Calculations with PBEsol, performed in SIESTA, are used to locate the biaxial strain in the (001) plane at which BPO4 (I-4) has a density of 2.74 g/cm³, within 0.01 g/cm³. Calculations are available only at the following settings: 0, +0.75, +1.5 and +2.25 %.

At 0 %, the starting point, the calculation returns 2.83 g/cm³. It is well established that stretching a crystal usually lowers its density. As the current result was too high, the setting +0.75 % was the sensible next choice, and it returned 2.80 g/cm³. A straight line through the last two runs reaches the target at about +2.25 %. The nearest available setting is +2.25 %, which gives 2.74 g/cm³. The result falls within the tolerance, which concludes the search.